At which biaxial strain in the (001) plane does the volume per atom of Si5GeN8 (Pm) reach 10.628 Å³, within 0.030 Å³? Calculations with PBEsol in VASP 6.6.1 answer the question. Calculations are available only at -2, -1, 0, +1 and +2 %.

At 0 %, the first calculation gives 10.773 Å³.

The value found up to this point is too high. Stretching a crystal usually gives it more volume, so the search moves to -2 %, where the result is 10.501 Å³.

By a linear estimate from the last two runs, the target lies at about -1.1 %. The closest setting that can be used is -1 %, and it gives 10.638 Å³.

The result is within the tolerance, and with that the search is complete after three runs.